Task: among 11 crystals of space group Pmmm that contain bromine, find one with a mean nearest-neighbour distance of 2.703 Å (tolerance 0.030 Å). Method: PET-MAD-S 1.6, in UPET, one candidate per run.

Candidates and their known mean atomic mass:

| candidate | mean atomic mass (u) |
|---|---|
| CsGeI2Br | 107.85 |
| ZnCd2Br4F2 | 71.98 |
| CsCdI2Br | 115.80 |
| CsSnI2Br | 117.06 |
| CsKPdBr4 | 85.43 |
| RbPbIBrCl | 106.98 |
| KPbIBrCl | 97.71 |
| Y2PBrCl2 | 59.93 |
| KAgPdBr4 | 81.86 |
| Sn2BrNF4 | 50.92 |
| CsPbIBrCl | 116.47 |

Earlier results for crystals of space group Pmmm that contain bromine show that those with a higher mean atomic mass mostly have a larger mean nearest-neighbour distance. This guides the choice among the candidates.

Starting with RbPbIBrCl, the mean nearest-neighbour distance comes out as 3.167 Å. Too high, so a crystal with a lower mean atomic mass is next: KAgPdBr4, with mean atomic mass 81.86 u. It gives 2.682 Å. The target is 2.703 Å, and this crystal meets it. Total: two runs.